The question is at which share of Se replaced by S the lattice parameter a of Bi2TeSe2 (R-3m) comes to 7.32 Å, within 0.01 Å. It is settled by PET-OMat-S+D3(BJ) calculations run in UPET 0.3.1. We can run at 0, 33.3, 66.7, 83.3 and 100 %, nothing in between.

The first run, at 100 %, gives 7.23 Å. Result too low at the extreme setting used first. Only one side is left to try, starting with 83.3 %: 7.24 Å. The last change moved toward the target without reaching it, so 33.3 % is next and gives 7.30 Å. The step helped but fell short. Continuing to 0 % gives 7.33 Å. The search ends with this run, as the result lies within the tolerance. Interpolated between runs, the point of exactly 7.32 Å lies near 11.1 %.